Let's find a crystal among 10 bismuth-doped crystals that contain selenium whose substitution energy is 4.79 eV, within 0.20 eV. We run UPET with PET-OMat-S+D3(BJ) on one candidate at a time. We start from what earlier calculations tell us about the change in volume per atom of each candidate:

| candidate | crystal structure | defect | change in volume (%) |
|---|---|---|---|
| W2Mo2Se5S3 | P3m1 | Bi-doped, cell of 36 atoms | 2.747 |
| Mo4TeSe3S4 | P3m1 | Bi-doped, cell of 36 atoms | 2.406 |
| Sb2TeSe2 | R-3m | Bi-doped, cell of 35 atoms | -1.090 |
| W2Se3S | P3m1 | Bi-doped, cell of 24 atoms | 3.543 |
| ZrHf2Se6 | C2/m | Bi-doped, cell of 54 atoms | 0.350 |
| WMo3Se8 | Pmm2 | Bi-doped, cell of 24 atoms | 4.623 |
| WMo3Se6S2 | Cm | Bi-doped, cell of 24 atoms | 4.861 |
| W4SeS7 | P3m1 | Bi-doped, cell of 36 atoms | 1.845 |
| MoTeSe | P-6m2 | Bi-doped, cell of 24 atoms | 0.299 |
| PtSnSe2S2 | P3m1 | Bi-doped, cell of 36 atoms | 1.317 |

For bismuth-doped crystals that contain selenium, earlier results suggest that a larger change in volume per atom mostly goes with a higher substitution energy. That tells us which candidate to try.

First up is Bi-doped W4SeS7, with a substitution energy of 2.52 eV. With the value below the target, Bi-doped WMo3Se8 is tried next for its larger change in volume per atom of 4.623 %. The result is 4.85 eV. This is the crystal we were looking for, so the search ends here.